The aim is to find the strain along [1-100] under uniaxial stress at which MoN (NiAs type) has a volume per atom of 10.03 Å³, within 0.01 Å³. Each run is a MACE-MPA-0 calculation in MACE. Runs can only be done at -2, -1, 0, +1 and +2 %.

A first run at 0 % gives 9.93 Å³.

So far the result is too low. It is known that stretching a crystal usually gives it more volume. This points to +1 % as the next setting, which gives 9.98 Å³.

A linear estimate from the last two runs points to about +2.0 %. The closest setting on offer is +2 %. It gives 10.03 Å³.

That meets the target within the tolerance, so the search finishes with three runs.